For Si3GeO8 (Cmmm), the minimum direct gap is to be brought to 3.594 eV, within 0.020 eV, by choice of biaxial strain in the (001) plane. Each run is a calculation with LDA in SIESTA 5.4.2. Only the following settings are available for calculation: -1.6, -0.8, 0, +0.8 and +1.6 %.

Starting at 0 % gives 3.795 eV. The value lies above the target. With only one run, the direction is unknown, so +1.6 % is tried next. It yields 3.601 eV. This meets the target 3.594 eV within the tolerance. The search ends, having taken two runs.